Which of these 12 crystals that contain arsenic has a density of 4.92 g/cm³, within 0.20 g/cm³? We calculate the density with PBEsol in GPAW, one candidate at a time.

The mean atomic mass of all candidates is known beforehand and is given in the table.

| candidate | mean atomic mass (u) |
|---|---|
| Au3AsSe4 (I-42m) | 122.7 |
| Al5GaAs6 (P31m) | 54.5 |
| CdGeAs4P2 (P-6m2) | 68.3 |
| AlGa2InSbAs3 (Cm) | 78.5 |
| AlCuAsCl (R3m) | 50.2 |
| Al4AsP3 (Pmm2) | 34.5 |
| MgSiAsP (R3m) | 39.6 |
| LaFeAs2O6 (R3m) | 44.1 |
| NaCaAs (P4/nmm) | 46.0 |
| TaAs (zinc blende) | 127.9 |
| K2Ca2BiAs (P4mm) | 73.7 |
| K2AuAs (Cmcm) | 87.5 |

Among crystals that contain arsenic, a higher mean atomic mass has mostly gone with a higher density in earlier results. This tells us where to look first. The search starts at Au3AsSe4, and the density we obtain is 8.06 g/cm³. The result is above the target, so the next candidate should have a lower mean atomic mass. We take K2Ca2BiAs, whose mean atomic mass is 73.7 u, and get 3.39 g/cm³. Fitting a straight line through the last two points, we aim for a mean atomic mass of about 89.8 u. That leads us to K2AuAs (87.5 u), which gives 5.05 g/cm³. This crystal is the one we were looking for, since its result lies within the tolerance of the target.